The goal is a lattice parameter c of 4.219 Å for YH2F (P4/mmm), within 0.004 Å. We vary the pressure and calculate with PBEsol in ABINIT. Calculations are available only at 0, 1.5, 3 and 6 GPa.

We start at 0 GPa. This gives 4.299 Å. Because pressure usually shortens the lattice parameters, a result that is too high points to 1.5 GPa. That setting gives 4.276 Å. Drawing a straight line through the last two results points to about 5.2 GPa. At the nearest setting, 6 GPa, the result is 4.216 Å. The target is reached within the tolerance. In total, three runs were made.